Finding the right strain along [0001] under uniaxial stress for a target mean nearest-neighbour distance of SiC (R3m)

The question here: at what strain along [0001] under uniaxial stress does the mean nearest-neighbour distance of SiC (R3m) reach 1.8808 Å, within 0.0009 Å? We answer it with MEAM calculations in LAMMPS. Calculations can be done at -1, -0.5, 0, +0.5 and +1 % and at no other settings.

We start at −0.5 % and get 1.8835 Å.

So far the result is too high. We know that stretching a crystal usually moves its atoms apart. That points us to −1 %, and this run gives 1.8792 Å.

No setting works here. The settings −1 % and −0.5 % are neighbours, and the target 1.8808 Å falls between their results without either being close enough. The best we can do is −1 %, at 1.8792 Å. Interpolating linearly, the target would be hit at about −0.81 %.